Finding a target band gap among crystals that contain potassium

Among 10 crystals that contain potassium, I searched for one with a band gap within 0.10 eV of 2.96 eV, calculating the candidates one at a time with TPSS in VASP 6.6.1. All calculations start from structures that I relaxed earlier with PBEsol.

The mean atomic mass of each candidate is already known and is listed below.

```
candidate    structure  mean atomic mass (u)
KSnAs           P6_3mc                 77.58
KScI2N2         P4/mbm                 60.98
K2PdCl4         P4/mmm                 46.63
K2MnCdCu2S4      P-4m2                 50.09
KCdCuS2          I-4m2                 55.83
K3Mo2BrO7     P6_3/mmc                 38.55
K2PtBr4         P4/mmm                 84.70
K2PtI3Br          Amm2                104.84
K3Mo2ClO7     P6_3/mmc                 35.13
K2HgO2          I4/mmm                 62.16
```

I relied on a trend seen in earlier results for crystals that contain potassium: where the mean atomic mass is higher, the band gap mostly falls.

The first candidate is KScI2N2, and its band gap comes out as 0.00 eV. Since the result is too low, the next candidate has a lower mean atomic mass. I chose K3Mo2ClO7 (35.13 u), which gives 3.51 eV. The linear estimate from the last two results is a mean atomic mass of about 39.18 u. Among the remaining crystals, K3Mo2BrO7 with 38.55 u is nearest, and its result is 3.30 eV. That is too high, so I turned next to a crystal with a higher mean atomic mass: K2MnCdCu2S4, whose mean atomic mass is 50.09 u. It gives 0.58 eV. A straight line through the last two results puts the target at a mean atomic mass of about 39.99 u. Of the remaining candidates, K2PdCl4 comes closest (46.63 u), and it gives 1.69 eV. After five runs, the search ends without a match. From the results so far and the rule that guided the search, I expected the wanted crystal to have a mean atomic mass between 38.55 u and 46.63 u, but none of the untried candidates falls in that range. The closest result was that of K3Mo2BrO7, at 3.30 eV.